Which of 15 films that contain oxygen has an electron affinity of 4.93 eV, within 0.10 eV? Candidates are calculated one after another with PBE in CP2K.

From earlier calculations, the band gap of every candidate is already known:

```
candidate	crystal structure	film	band gap (eV)
TiSiO4(100)	Cmmm	9.4 Å	0.543
SnO2(0001)	P3_121	8.5 Å	1.726
ZrSiO4(100)	I-4m2	9.3 Å	2.663
LaTaO4(100)	I-4m2	10.0 Å	2.229
Ag4WO4(001)	I4/mmm	9.7 Å	1.411
Zn3SO2(100)	Imm2	3.5 Å	2.530
NbSi2BiO8(100)	I-4m2	3.4 Å	1.286
SiO2(100)	P4_12_12	10.2 Å	2.189
Mg2Zn3O5(100)	C2/m	10.2 Å	1.189
AlGaO3(0001)	R-3	8.9 Å	3.482
In2O3(10-11)	R-3c	4.6 Å	1.048
MgZn2O3(010)	Imm2	14.7 Å	1.533
MgTa2O6(100)	P4_2/mnm	4.8 Å	3.382
In2CO(11-20)	R3m	3.7 Å	0.427
InGaZnO4(11-20)	R3m	8.4 Å	1.301
```

Among films that contain oxygen, a larger band gap has mostly gone with a smaller electron affinity in earlier results, and the search uses this to choose. Starting with MgZn2O3(010) gives 4.63 eV. With the result too low, NbSi2BiO8(100) is chosen for its smaller band gap of 1.286 eV. It returns 5.51 eV. A straight line through the last two results puts the target at a band gap of about 1.449 eV. Of the remaining candidates, Ag4WO4(001) comes nearest (1.411 eV) and gives 3.89 eV. Since the result falls short of the target, InGaZnO4(11-20) follows, its band gap being smaller at 1.301 eV. The result is 4.83 eV. InGaZnO4(11-20) meets the target with 4.83 eV, after four runs.